# Which of the crystals of space group P3m1 has the wanted maximum zone-centre phonon frequency without LO shift

Among 12 crystals of space group P3m1, one with a maximum zone-centre phonon frequency without LO shift of 138 cm⁻¹, within 20 cm⁻¹, is sought. Calculations with MACE-MPA-0 in MACE are run one candidate at a time.

The table below shows the mean nearest-neighbour distance for each candidate. The values come from earlier calculations.

```
candidate  mean nearest-neighbour distance (Å)
SiGe2Pb3                                2.7160
Ti2TaWN4                                2.1551
MgGePN                                  2.0351
ZnGeO2                                  2.0256
AlWN2                                   1.9014
ZrHfNb2N4                               2.2357
InNiCu                                  2.5562
Zr5Hf3N8                                2.2827
SrGeCO                                  2.0765
In5Cu6Ag                                2.6608
CoPdGe                                  2.4746
Hf3Nb2                                  3.0007
```

For crystals of space group P3m1, earlier results link the mean nearest-neighbour distance and the maximum zone-centre phonon frequency without LO shift. A larger mean nearest-neighbour distance mostly means a lower maximum zone-centre phonon frequency without LO shift. The choice of candidates follows this rule. We start with Zr5Hf3N8, which gives 603 cm⁻¹. The result is above the target. The next choice is SiGe2Pb3, with a larger mean nearest-neighbour distance of 2.7160 Å. It gives 252 cm⁻¹. Too high. A crystal with a larger mean nearest-neighbour distance is next. Hf3Nb2 has 3.0007 Å and gives 150 cm⁻¹. This is the crystal we were looking for. No more candidates are needed.